Of 14 crystals of space group Pmn2_1, which reaches a density of 13.03 g/cm³, within 0.40 g/cm³? Calculations with MACE-MPA-0 in MACE answer this, one candidate at a time.

The following table gives the known mean atomic mass of each candidate.

```json
[
  {"candidate": "CdSO4", "mean atomic mass (u)": 34.7},
  {"candidate": "HfIr2MoSi2", "mean atomic mass (u)": 119.2},
  {"candidate": "Pt2SiGe", "mean atomic mass (u)": 122.7},
  {"candidate": "CoNiSi2", "mean atomic mass (u)": 43.4},
  {"candidate": "CoNiB2", "mean atomic mass (u)": 34.8},
  {"candidate": "CoPtSi2", "mean atomic mass (u)": 77.5},
  {"candidate": "CoPdSi2", "mean atomic mass (u)": 55.4},
  {"candidate": "GaInAs2", "mean atomic mass (u)": 83.6},
  {"candidate": "TaNiSi2", "mean atomic mass (u)": 74.0},
  {"candidate": "ZrHfCN", "mean atomic mass (u)": 73.9},
  {"candidate": "MnCu2SiS4", "mean atomic mass (u)": 42.3},
  {"candidate": "HfTaN", "mean atomic mass (u)": 124.5},
  {"candidate": "HfNiSiGe", "mean atomic mass (u)": 84.5},
  {"candidate": "CoAgSn2", "mean atomic mass (u)": 101.1}
]
```

Among crystals of space group Pmn2_1, those with a higher mean atomic mass have mostly had a higher density in earlier results, and the search uses this. The first candidate is CoPtSi2, with a density of 9.53 g/cm³. The value falls short of the target, so the next candidate has a higher mean atomic mass. HfIr2MoSi2, at 119.2 u, gives 13.25 g/cm³. The result is within the tolerance. This crystal is the one sought, found after two runs.